**Finding the thickness of a film with (110) faces that gives CdS (zinc blende) a desired electron affinity**

Suppose we need the electron affinity of CdS (zinc blende) to be 4.116 eV, within 0.030 eV. Calculations with rSCAN in VASP tell us which thickness of a film with (110) faces achieves this. Before these calculations, all structures were relaxed with PBE. Calculations are available only at the following settings: 4.2, 6.3, 8.4 and 10.5 Å.

We begin at 10.5 Å and obtain 4.397 eV. Starting at the limit of the range, the first run gave too high a value. The remaining settings all lie on one side of it. Of these, 6.3 Å comes next. Its run gives 4.121 eV. With that, the target is met within the tolerance, and the search ends.